The question is which of 9 crystals that contain selenium reaches a minimum direct gap of 1.6 eV, with a tolerance of 0.1 eV. Candidates are calculated individually with HSE06 in VASP 6.6.1. Before the present calculations, each structure was relaxed with PBEsol.

Known values of mean atomic mass for all candidates are listed here.

```
candidate           mean atomic mass (u)
Zn3Hg3Se5S (P3m1)                    102
Zn5HgTe4Se2 (P3m1)                   100
BiSbTe2Se (C2)                       133
Mg2HgTe2Se (I-4m2)                    97
Cd5TeSe4 (Imm2)                      101
Cd3Hg3Se5S (P3m1)                    114
HfSn3Se2S6 (C2)                       74
Na2HgSnSe3S (Cm)                      79
Pb3SeS2 (Immm)                       127
```

The candidates are crystals that contain selenium. For such crystals that contain selenium, earlier results link a higher mean atomic mass with a smaller minimum direct gap in most cases. The choice relies on this link.

The first calculation, for Zn5HgTe4Se2, yields a minimum direct gap of 1.2 eV. Below target. Next is Na2HgSnSe3S, chosen for its lower mean atomic mass (79 u), with the result 1.7 eV. The value falls inside the tolerance. This is the crystal the search was for.